I wanted to find the share of Lu replaced by Zr at which LuB2 (P6/mmm) has an entropy at 298 K of 11.5 J/(K·mol of atoms) (tolerance 0.3 J/(K·mol of atoms)), so I ran VASP 6.6.1 with PBEsol at several settings. Any run I do has to be at one of 0, 33.3, 66.7 and 100 %, as no other settings are possible.

I began with 66.7 %, which gave 13.1 J/(K·mol of atoms). The value was above the target. Since a single run doesn't show the direction, I made a second one at 100 %, which gave 11.6 J/(K·mol of atoms). That falls within the tolerance, so I did not need further runs. It took two runs in all.